Which of 17 crystals that contain aluminium has a transverse speed of sound of 4.8 km/s, within 0.1 km/s? To answer this, the candidates are calculated one at a time with PET-OMat-S in UPET 0.3.1.

The following table gives the mean atomic mass of every candidate. This property is known in advance.

| candidate | structure | mean atomic mass (u) |
|---|---|---|
| SrZrAl8 | C2/m | 39 |
| Al2PN | Pmc2_1 | 25 |
| Al6Co2NiRu3 | Cmmm | 53 |
| Al2BAs2P | P3m1 | 41 |
| YSc2AlN4 | Pmmm | 33 |
| Al6CoNi2 | P-31m | 38 |
| Al3GaSbAs3 | R3m | 62 |
| AlCoCuPt | P4mm | 86 |
| AlIn2N3 | P3m1 | 50 |
| Al3GaOs2 | C2 | 89 |
| Eu2AlHg | Heusler | 133 |
| AlGaInN3 | Imm2 | 42 |
| Al2CuPSe2 | I-4m2 | 51 |
| AlBiS3 | P2_1/m | 66 |
| Zr5Al2C3 | R-3m | 55 |
| AlIn7Sb2P6 | Pm | 79 |
| AlGa2Sb2As | P3m1 | 81 |

For crystals that contain aluminium, a higher mean atomic mass mostly goes with a lower transverse speed of sound. The search uses this as a guide. The search begins with Eu2AlHg, which gives 1.6 km/s. This is too low. So the next candidate should have a lower mean atomic mass. It is AlGaInN3, with a mean atomic mass of 42 u. It gives 4.0 km/s. The result is too low. The next candidate is Al2PN, with a lower mean atomic mass of 25 u. It gives 4.8 km/s. Al2PN gives 4.8 km/s, which meets the target.